# Locating the pressure that yields a desired minimum direct gap for LuAl2BiO6 (P4/mmm)

At which pressure does the minimum direct gap of LuAl2BiO6 (P4/mmm) reach 3.10 eV, within 0.01 eV? We answer this with revPBE calculations in SIESTA. Before the calculations, each crystal structure was relaxed with PBE. The accessible settings are restricted to 0, 2.5, 5, 7.5 and 10 GPa.

Starting from 0 GPa, the calculation gives 3.00 eV.

The opening run at the edge of the range produced a value that is too low. With one side excluded, the search continues at 5 GPa, which yields 3.11 eV.

This value falls inside the tolerance, which concludes the search.